Selecting among films with (11-20) faces by surface energy

Which of 13 films with (11-20) faces has a surface energy of 0.325 J/m², within 0.050 J/m²? To answer this, the surface energy is calculated with PBEsol in VASP 6.6.1 for one candidate after another. Previous calculations provide the mean nearest-neighbour distance for all candidates, summarised here.

```
candidate         crystal structure    film  mean nearest-neighbour distance (Å)
In5Sb3As2(11-20)                R3m   6.7 Å                                2.727
NbVN2(11-20)                   P3m1   6.1 Å                                1.885
CuScO2(11-20)              P6_3/mmc   4.8 Å                                1.871
GaInAs2(11-20)                 P3m1   6.2 Å                                2.488
In2SbAs(11-20)                  R3m   6.7 Å                                2.682
InCuSe2(11-20)                  R3m   8.2 Å                                2.419
AlIn4As5(11-20)                 R3m   4.2 Å                                2.536
Ga2AuBi3(11-20)              P6/mmm  10.9 Å                                2.894
PdPtBiSb(11-20)                P3m1   4.2 Å                                2.624
PtTe(11-20)                    R-3m   4.0 Å                                2.484
KGdS2(11-20)                   R-3m   6.1 Å                                2.770
NbSi2B(11-20)                   R3m   4.7 Å                                2.184
GaAlSb2(11-20)                 P3m1   8.7 Å                                2.635
```

In earlier results for films with (11-20) faces, the mean nearest-neighbour distance and the surface energy mostly move in opposite directions, so that a larger mean nearest-neighbour distance tends to mean a lower surface energy. The candidates are picked with this in mind.

We start with GaAlSb2(11-20), which gives 0.527 J/m². That is too high. A candidate with a larger mean nearest-neighbour distance is needed, so KGdS2(11-20) (2.770 Å) comes next and gives 0.806 J/m². For KGdS2(11-20), the value moved away from the target rather than toward it. The mean nearest-neighbour distance is therefore not all that counts, and the search goes on. Since the value is too high, the next choice is Ga2AuBi3(11-20), with a larger mean nearest-neighbour distance of 2.894 Å. The result is 0.287 J/m². This crystal meets the requirement, and the search ends here.